I looked for the strain along [1-100] under uniaxial stress at which the mean nearest-neighbour distance of Au5Sn (R32) reaches 2.8451 Å, within 0.0050 Å, by calculating it with PBE in VASP. Only -4.5, -3, -1.5 and 0 % can be used as settings.

I started at 0 %, which gives 2.9472 Å. At this point the result was too high. It is known that stretching a crystal usually moves its atoms apart, so the next run used -3 % and gave 2.8898 Å. A linear estimate from the last two points gives about -5.3 %, so I chose the nearest available setting, -4.5 %. This yields 2.8469 Å. This falls within the tolerance, which ends the search after three runs.